For ScAlGaInAs4 (Pm), we search for the pressure that brings the lattice parameter a to 7.273 Å, within 0.003 Å. Each run uses PBEsol in VASP. The available runs use 0, 0.5, 1 and 2 GPa, and nothing lies in between.

The first run, at 1 GPa, gives 7.240 Å. So far the value is too low. We know that pressure usually shortens the lattice parameters. This points to 0.5 GPa as the next setting, and it yields 7.257 Å. A linear estimate gives about 0.03 GPa. Since 0 GPa is the nearest available setting, we run it and get 7.273 Å. This lies within the tolerance, so the search stops after three runs.